## Screening of crystals that contain aluminium for a chosen Debye temperature

The aim is to identify, among 11 crystals that contain aluminium, one with a Debye temperature of 547 K (within 10 K), calculating candidates one after another with MACE-MPA-0 in MACE.

For reference, the table below lists the volume per atom of all candidates, taken from earlier calculations.

```
candidate      structure  volume per atom (Å³)
Al4SbAsP2             Cm                 23.21
AlCo2Rh             Pmmm                 12.35
MgAlInO4             R3m                 11.54
ScVAl2              Pmmm                 16.65
Al2InSb2As            Cm                 29.34
Al2SbAs           Pmn2_1                 26.31
Hf2Al3Ir            R-3m                 16.94
BaZrAl2O6         P2_1/c                 14.26
Al2Ga2GeSb2Te         C2                 28.59
AlGaW6              Pm-3                 15.54
LaAl3Pd2          P6/mmm                 19.03
```

Among crystals that contain aluminium, a larger volume per atom has mostly gone with a lower Debye temperature in earlier results, and the choice of candidates follows this trend.

The search opens with Al2InSb2As, whose Debye temperature comes out at 239 K.

Below target. Next is MgAlInO4, chosen for its smaller volume per atom (11.54 Å³), with the result 553 K.

Hence this crystal is the one being looked for, and no further candidates need to be examined.